## Target minimum direct gap for WO3 (P4/ncc) and the strain along [110] under uniaxial stress that yields it

This entry searches for the strain along [110] under uniaxial stress at which WO3 (P4/ncc) has a minimum direct gap of 1.24 eV, within 0.04 eV. All runs use PBEsol in VASP. Runs are available only at -3, -1.5, 0, +1.5 and +3 %.

Starting at +3 % gives 0.51 eV. First run: extreme setting, value too low. Remaining settings lie on one side. Run at +1.5 % gives 0.68 eV.

By a straight line through the last two results, the target lies near −3.4 %. So the next run is at −3 %. It gives 1.22 eV. This is within the tolerance. The search ends.

The table below gives every run described above, in order.

| strain (%) | minimum direct gap (eV) |
|---|---|
| 3 | 0.51 |
| 1.5 | 0.68 |
| −3 | 1.22 |